A crystal with the wanted density among crystals of two elements

We go through 8 crystals of two elements one at a time, computing the density with LDA in VASP, until one lands within 0.30 g/cm³ of 16.37 g/cm³. We already have the mean atomic mass of each candidate, listed here:

| candidate | structure | mean atomic mass (u) |
|---|---|---|
| PtS | P4_2/mmc | 114 |
| NbAu2 | P6/mmm | 162 |
| Pd2B | Pnnm | 75 |
| Be3Ru | I4/mmm | 32 |
| Ga2Pt | antifluorite | 112 |
| LiTi3 | Cu3Au type | 38 |
| Nb3Sb | Pm-3n | 100 |
| Ag3Au | Cu3Au type | 130 |

The choice follows a trend from earlier results: in crystals of two elements, the mean atomic mass and density mostly rise together, so a higher mean atomic mass points to a higher density.

1. The calculation for Be3Ru, our first pick, gives 5.88 g/cm³.
2. That is too low, so we move to a crystal with a higher mean atomic mass: NbAu2, at 162 u. It gives 16.33 g/cm³.

This is the crystal we want, and the search ends.